## Matching a set value of minimum direct gap in a screen of crystals that contain magnesium

Among 10 crystals that contain magnesium, one with a minimum direct gap of 3.4 eV, within 0.2 eV, was sought. The minimum direct gap was calculated for one candidate at a time with the unnamed plane-wave code at the r2SCAN level. The shortest interatomic distance of each candidate is known from earlier calculations and is listed below.

\begin{tabular}{lr}
\hline
candidate & shortest distance (Å) \\
\hline
Mg2Sn (Fm-3m) & 2.93 \\
Mg2Ge (antifluorite) & 2.76 \\
MgO (rock salt) & 2.10 \\
MgSe (rock salt) & 2.74 \\
NaMgF3 (cubic perovskite) & 1.94 \\
MgS (rock salt) & 2.60 \\
Mg2Si (Fm-3m) & 2.74 \\
BaMg2FeH8 (P-3m1) & 1.56 \\
Mg2OsH6 (Fm-3m) & 1.68 \\
Mg3Sb2 (P-3m1) & 2.82 \\
\hline
\end{tabular}

In earlier results for crystals that contain magnesium, candidates with a larger shortest interatomic distance mostly showed a smaller minimum direct gap. The search is directed accordingly.

1. The calculations began with Mg2Ge, whose minimum direct gap came out as 1.7 eV.
2. A result below the target was obtained, so MgO was selected, having a smaller shortest interatomic distance of 2.10 Å. The calculation gave 5.7 eV.
3. A linear estimate from the last two results indicated a shortest interatomic distance of about 2.48 Å. The nearest remaining candidate, MgS (2.60 Å), yielded 4.6 eV.
4. The value exceeds the target. Accordingly, MgSe, whose shortest interatomic distance is larger at 2.74 Å, was calculated next and yielded 3.4 eV.

This crystal meets the tolerance and is recorded as the result of the search, which required four runs.